# Search over the pressure for a desired lattice parameter c of Ca2GeO4 (I4/mmm)

The target is a lattice parameter c of 11.51 Å for Ca2GeO4 (I4/mmm), to within 0.02 Å. Runs with r2SCAN in the unnamed plane-wave code at different values of the pressure are used to locate it. The calculations are restricted to the following settings: 0, 5, 10 and 15 GPa.

A first calculation at 0 GPa gives a value of 11.71 Å. With the value too high, the choice of the next setting follows from the fact that pressure usually shortens the lattice parameters. Accordingly, 10 GPa is tried next, and it yields 11.54 Å. The direction was right and the step too short. A run further on, at 15 GPa, gives 11.46 Å. The search ends without a setting inside the tolerance. The target of 11.51 Å falls between the results for 10 GPa and 15 GPa, which are adjacent among the available settings, yet both miss it. 10 GPa comes closest, with 11.54 Å. Interpolating linearly between the two gives an estimate of about 11.9 GPa.

The table below lists all runs described above, in the order in which they were made.

```json
[
  {"pressure (GPa)": 0, "c (Å)": 11.71},
  {"pressure (GPa)": 10, "c (Å)": 11.54},
  {"pressure (GPa)": 15, "c (Å)": 11.46}
]
```